The aim is to find, among 10 crystals that contain cadmium, one with an effective electron mass of 0.188 mₑ to within 0.007 mₑ. Candidates are calculated one after another using r2SCAN in the unnamed plane-wave code.

Earlier calculations give the band gap of each candidate, as listed below.

| candidate | band gap (eV) |
|---|---|
| CdSnO3 (R32) | 1.2 |
| Cd2SiGeO6 (R3) | 2.7 |
| Zn2Cd3TeS4 (I-4m2) | 0.8 |
| ZnCdTe2 (P3m1) | 1.2 |
| Ta2ZnCdO7 (Imma) | 2.4 |
| SrCdSn2P4 (I-4) | 0.6 |
| Mg2CdHg2Te5 (C222_1) | 1.0 |
| MnCd3Se4 (Pmm2) | 1.2 |
| MgCd5SeS5 (P31m) | 1.8 |
| Mg2CdSeS2 (Cmc2_1) | 2.9 |

Guided by earlier results for crystals that contain cadmium, in which a larger band gap mostly came with a larger effective electron mass, the search picks its candidates accordingly.

1. Calculation begins with Zn2Cd3TeS4, which gives 0.145 mₑ.
2. Too low a result leads to CdSnO3, a candidate with a larger band gap (1.2 eV). The calculation gives 0.192 mₑ.

The result matches the target of 0.188 mₑ within the tolerance, so this is the crystal that was looked for.